# TiMnBr2O2 (Pmm2): adjusting strain along [100] under uniaxial stress to reach a chosen volume per atom

Task for TiMnBr2O2 (Pmm2): tune the strain along [100] under uniaxial stress until the volume per atom hits 18.56 Å³, within 0.01 Å³. All runs use rev-vdW-DF2 in VASP. We can run the calculations only at -1, 0, +1 and +2 %.

At 0 % the calculation returns 18.65 Å³. The current value is too high. Because stretching a crystal usually gives it more volume, the search continues with -1 % and gets 18.56 Å³. That is within the tolerance. The search takes two runs in total.